Which of 10 crystals that contain gallium has a maximum zone-centre phonon frequency without LO shift of 345.2 cm⁻¹, within 20.0 cm⁻¹? Candidates are calculated one after another with MACE-MPA-0 in MACE.

The table lists the volume per atom for each candidate, known from earlier calculations.

```
candidate          volume per atom (Å³)
GaIn2Sb3 (P3m1)                   34.01
AlGa2As3 (P3m1)                   23.54
Ga2In3AsN4 (Imm2)                 16.07
TbGaAs (P-6m2)                    21.19
AlGa4InN6 (P3m1)                  12.17
Ga5Sb2As2P (Cm)                   25.30
AlGa2BAs4 (Cm)                    21.14
Mg3AlGaO6 (R3m)                   11.27
AlGa2SbAs2 (Imm2)                 25.54
Al4Ga3As3P4 (R3m)                 21.87
```

In earlier results for crystals that contain gallium, crystals whose volume per atom is larger mostly had a lower maximum zone-centre phonon frequency without LO shift. The search follows this rule within the family.

The first candidate is Al4Ga3As3P4, with a maximum zone-centre phonon frequency without LO shift of 413.0 cm⁻¹.

With the result too high, Ga5Sb2As2P is chosen for its larger volume per atom of 25.30 Å³. It returns 331.3 cm⁻¹.

Here the crystal that was looked for is found, and no further candidates are needed.